Search over biaxial strain in the (001) plane for a chosen in-plane stress of Ti2Pd (I4/mmm)

At which biaxial strain in the (001) plane does the in-plane stress of Ti2Pd (I4/mmm) come to -2.0 GPa, within 0.2 GPa? The search answers this with PBEsol calculations in GPAW. Calculations are available only at -1.5, -0.75, +0.75 and +1.5 %.

Run 1 is at +0.75 % and gives 1.5 GPa. A result that is too high calls for a change of setting. The change is chosen because more stretching needs more tensile stress. -0.75 % is taken next. It yields -1.3 GPa. The value moved toward the target but did not reach it. A run further on, at -1.5 %, gives -2.4 GPa. Between -1.5 % and -0.75 % there is no further setting. Their results enclose the target of -2.0 GPa. Neither lies within the tolerance. -1.5 % is closest, with -2.4 GPa. The target would be reached at about -1.23 % on a straight line.